# Finding the biaxial strain in the (010) plane that gives Mg2SiGeO6 (Cc) the density we want

I searched for the biaxial strain in the (010) plane at which the density of Mg2SiGeO6 (Cc) is 3.92 g/cm³, give or take 0.01 g/cm³, using PBEsol in VASP 6.6.1. For the setting itself, the options are limited to -2.4, -1.2, 0, +1.2 and +2.4 %.

First I tried +2.4 % and got 3.75 g/cm³. With the current value too low, and given that stretching a crystal usually lowers its density, the sensible next step was +1.2 %. It produced 3.81 g/cm³. Drawing a straight line through the last two results puts the target near -1.0 %, so I went to the closest setting, -1.2 %, and got 3.92 g/cm³. Since that falls inside the tolerance, no further runs were needed. In total it took three runs.

For reference, here are all of these runs in a table, in the order they were done.

```
strain (%)	density (g/cm³)
2.4	3.75
1.2	3.81
-1.2	3.92
```